Tuning the mean nearest-neighbour distance of Al3InP4 (Amm2) by biaxial strain in the (100) plane

For Al3InP4 (Amm2), we seek the biaxial strain in the (100) plane giving a mean nearest-neighbour distance of 2.434 Å, with a tolerance of 0.002 Å, from GFN1-xTB calculations carried out in tblite. Calculations are available only at -2, -1, 0, +1 and +2 %.

A first run at -2 % returns 2.397 Å. It is known that stretching a crystal usually moves its atoms apart. As the result was too low, the search moved to -1 % and obtained 2.411 Å.

A straight line through the last two runs reaches the target at about +0.6 %. The nearest available setting, +1 %, gives 2.434 Å. The target of 2.434 Å is thus met within the tolerance, and the search stops here.